For NbSeS (P-6m2), a uniaxial stress of -1.261 GPa is wanted, with a tolerance of 0.200 GPa. The strain along [0001] under uniaxial stress is changed from run to run, and the uniaxial stress is calculated each time with PBE+D3(BJ) in VASP. Calculations can be run only at the following settings: -3, -1.5, +1.5 and +3 %.

At +1.5 %, the first run gives 0.883 GPa. A value that is too high has been obtained. As more stretching needs more tensile stress, the next run is made at -1.5 %. This run yields -1.159 GPa. The required accuracy has been reached, and the search is finished with two runs.